### Finding the biaxial strain in the (001) plane that gives Cr2Tl (I4/mmm) a specified in-plane stress

This problem asks for the biaxial strain in the (001) plane that brings the in-plane stress of Cr2Tl (I4/mmm) to -1.68 GPa, within 0.50 GPa. Each run is a PBE calculation in CP2K 2026.2. Calculations can be carried out only at the following settings: -3, -1.5, +1.5 and +3 %.

A first run is made at +3 %. It gives 5.18 GPa. It is known that more stretching needs more tensile stress. As the value so far is too high, the next setting lies on the side this indicates, and the run at +1.5 % gives 2.38 GPa.

A linear estimate from the last two results places the target at about -0.7 %. The closest setting available, -1.5 %, gives -1.90 GPa. This is within the tolerance, and the search ends here.